On the thickness of a film with (010) faces required for a given mean nearest-neighbour distance of SrAgBiSe3 (P2_1/m)

The aim is to find the thickness of a film with (010) faces at which the mean nearest-neighbour distance of SrAgBiSe3 (P2_1/m) equals 2.7104 Å, within a tolerance of 0.0020 Å. The calculations use HSE06 in the unnamed plane-wave code. The set of settings at which calculations were possible is limited to 4.2, 6.3, 8.4 and 10.4 Å.

The first calculation, at 4.2 Å, gives 2.6999 Å. A value that is too low at an extreme setting leaves only one direction open. Accordingly, 6.3 Å was examined next, and it gave 2.7116 Å. With this result inside the tolerance, the search is complete after two runs.